### Which biaxial strain in the (001) plane puts the density of GaAlN2 (Pmn2_1) where we want it

To find the biaxial strain in the (001) plane that brings the density of GaAlN2 (Pmn2_1) to 4.68 g/cm³ (within 0.01 g/cm³), I ran a series of SevenNet-0+D3(BJ) calculations with SevenNet 0.13.0. The settings available are -0.8, 0, +0.8 and +1.6 %. No other values can be run.

The first run, at 0 %, gives 4.73 g/cm³. At this point the result is too high. The physics helps here: stretching a crystal usually lowers its density. So +0.8 % is the sensible next step, and it returns 4.68 g/cm³. The result is within the tolerance around the target, which ends the search after two runs.